The lattice parameter a across crystals of space group R3m that contain selenium and the search for a target value

Among 11 crystals of space group R3m that contain selenium, we look for a lattice parameter a of 4.258 Å, within 0.010 Å, and run LDA in SIESTA 5.4.2 on one candidate at a time. For every candidate, we know the mean atomic mass in advance, as the table shows.

| candidate | mean atomic mass (u) |
|---|---|
| Cd2Sn2Se3S | 91.4 |
| GaSbTeSe2 | 95.4 |
| MgPbSeC | 80.6 |
| ZnSe | 72.2 |
| Cd5Se2S3 | 81.6 |
| CdPbTeSe | 131.5 |
| Hg2TeSe | 151.9 |
| Sn3Pb4Se7 | 124.1 |
| GaBiTeSe2 | 112.8 |
| CdSnSe2 | 97.3 |
| GaAsTeSe2 | 86.0 |

The search draws on earlier results for crystals of space group R3m that contain selenium, in which the lattice parameter a is mostly larger where the mean atomic mass is higher. The search starts with Cd5Se2S3 and yields 4.155 Å. Too low. The next candidate, GaSbTeSe2, has a higher mean atomic mass (95.4 u) and yields 3.943 Å. The rule of thumb fails for GaSbTeSe2, whose result moves away from the target, showing that the mean atomic mass does not settle everything. The search proceeds. Since the value lies below the target, we choose a higher mean atomic mass and calculate CdPbTeSe (131.5 u), which gives 4.255 Å. This crystal is the one the search looks for, so it ends here.